For WSnO5 (Amm2), the biaxial strain in the (010) plane is varied until the calculated strain normal to the plane equals -0.567 % within 0.100 %. All runs use PBEsol in the unnamed code. Calculations are available only at the settings -2, -1, +1 and +2 %.

A first calculation at -2 % gives a value of 1.273 %. It is established that a crystal that is stretched in a plane usually gets thinner across it. Since the value so far is too high, the search moved to +1 %, where the calculation gave -0.546 %. This is close enough to the target of -0.567 %, and the search stops.